**Dependence of the volume per atom of VAg3O4 (C2/c) on biaxial strain in the (001) plane**

A target volume per atom of 14.9 Å³ for VAg3O4 (C2/c), within 0.1 Å³, is approached by varying the biaxial strain in the (001) plane, with each run computed using r2SCAN in VASP 6.6.1. The accessible settings were limited to 0, +1, +2 and +3 %, and no intermediate values were considered.

At 0 %, a value of 14.5 Å³ is obtained. The value obtained so far was too low. Since stretching a crystal usually gives it more volume, the search was moved to +2 %, where 14.7 Å³ was obtained. Proceeding further in the same direction, a calculation at +3 % is performed and gives 14.9 Å³. The tolerance is therefore satisfied, and the search was completed after three runs.

The calculations described above are collected below, ordered as they were performed.

```
strain (%)	volume per atom (Å³)
0	14.5
2	14.7
3	14.9
```